The pressure at which Ga2Pt (antifluorite) reaches a chosen lattice parameter a

Problem: find the pressure for which the lattice parameter a of Ga2Pt (antifluorite) is 5.98 Å, within 0.01 Å. Method: calculations with PET-OMat-S, carried out in UPET. Calculations can only be carried out at the following settings: 0, 2, 4 and 6 GPa.

We start at 0 GPa. The result is 6.02 Å. It is known that pressure usually shortens the lattice parameters. Since the value so far is too high, this points the search toward 2 GPa, and that setting gives 5.98 Å. The search is therefore complete after two runs, with the result within the tolerance.